## The volume per atom of BaPtSi3 (I4mm) as a function of strain along [001] under uniaxial stress

We ask at which strain along [001] under uniaxial stress the volume per atom of BaPtSi3 (I4mm) reaches 19.729 Å³, within 0.006 Å³, and answer with PET-MAD-S 1.6 calculations in UPET 0.3.1. Runs are available at -1.5, -1, -0.5 and 0 % and at no other setting.

At -1.5 %, the first calculation yields 19.600 Å³. The value so far is too low. Since stretching a crystal usually gives it more volume, the search moves to -1 %, which gives 19.645 Å³.

A straight line through the last two runs reaches the target at about -0.07 %. The nearest available setting, 0 %, gives 19.725 Å³. With this the search reaches 19.729 Å³ within the tolerance and stops.